Which of the films that contain indium has the wanted ionisation energy

The task is to find, among 12 films that contain indium, a crystal with an ionisation energy of 4.905 eV, to within 0.040 eV. Each candidate is calculated separately with r2SCAN in VASP 6.6.1. The atomic positions and cell shapes had already been relaxed with PBEsol. The present calculations start from those structures.

Earlier calculations provide a useful starting point. The table lists the band gap of every candidate.

| candidate | crystal structure | film | band gap (eV) |
|---|---|---|---|
| AlIn2Sb2As(010) | Imm2 | 19.9 Å | 0.77 |
| In2BSb3(100) | Imm2 | 4.2 Å | 1.07 |
| TaInO4(010) | P2/c | 5.8 Å | 3.46 |
| AgInTe2(11-20) | R-3m | 4.2 Å | 2.05 |
| Al2GaInSb4(010) | Cm | 11.0 Å | 0.75 |
| InBSbN(11-20) | P3m1 | 3.6 Å | 1.00 |
| GaIn4Sb3As2(11-20) | R3m | 4.4 Å | 1.45 |
| AlGaInAs3(100) | Imm2 | 8.2 Å | 1.23 |
| InTe(101) | I4/mcm | 5.4 Å | 0.75 |
| In3SbAs2(11-20) | P3m1 | 8.8 Å | 1.08 |
| Al3In2AsP4(11-20) | R3m | 6.0 Å | 0.81 |
| GaIn4Sb5(100) | Imm2 | 9.1 Å | 0.90 |

We can make use of earlier results for films that contain indium. In those, the band gap and the ionisation energy mostly rise together, so a larger band gap points to a higher ionisation energy.

First in line is In3SbAs2(11-20). The calculated ionisation energy is 4.998 eV.

That is too high, so next we pick a crystal with a smaller band gap: InBSbN(11-20), at 1.00 eV. It gives 4.647 eV.

Too low. To bring the value up, we move to a larger band gap. The next candidate is In2BSb3(100) with 1.07 eV, and it gives 4.914 eV.

The calculation for In2BSb3(100) gives 4.914 eV, which is close enough. This is the answer.